Among 14 crystals that contain selenium, we search for one with a minimum direct gap of 1.02 eV within 0.10 eV, calculating each candidate separately with HSE06@PBE in GPAW 26.7.0. These values were computed on structures relaxed beforehand with PBEsol.

The mean atomic mass of each candidate is already known and listed below.

| candidate | mean atomic mass (u) |
|---|---|
| MgSe2O5 (C2/c) | 33 |
| CdPbSeS (P3m1) | 108 |
| NaLiGa2Se4 (C222_1) | 61 |
| CsInSe3 (P2_1/c) | 97 |
| Cs3Bi7Se12 (Cm) | 128 |
| RbLiSe2 (P6_3/mmc) | 63 |
| RuSe2 (Pa-3) | 86 |
| CaIn2Se4 (I-4) | 84 |
| Cd5PbSe3S3 (Cm) | 92 |
| LiIn2AgSe4 (I-4) | 83 |
| MgZnSe2 (Pmn2_1) | 62 |
| SrAg4Se2I2 (P4/mmm) | 103 |
| Li4TeSeO8 (Amm2) | 26 |
| Mg3Zn2CdSe6 (P3m1) | 66 |

Here we rely on earlier results for crystals that contain selenium, in which a higher mean atomic mass mostly goes together with a smaller minimum direct gap.

For RbLiSe2, the first candidate, the result is 2.02 eV.

To bring the result down, the search picks a crystal with a higher mean atomic mass: Cd5PbSe3S3 (92 u). It gives 2.09 eV.

For Cd5PbSe3S3, the outcome runs against the tendency, so mean atomic mass does not account for everything. The search goes on. To bring the result down, the search picks a crystal with a higher mean atomic mass: CdPbSeS (108 u). It gives 2.35 eV.

Contrary to expectation, CdPbSeS takes us further from the target, a sign that mean atomic mass is not all that counts. We continue searching. To bring the value down, Cs3Bi7Se12 is calculated (mean atomic mass 128 u, higher): 1.05 eV.

Since this crystal meets the target, the search is complete after four runs.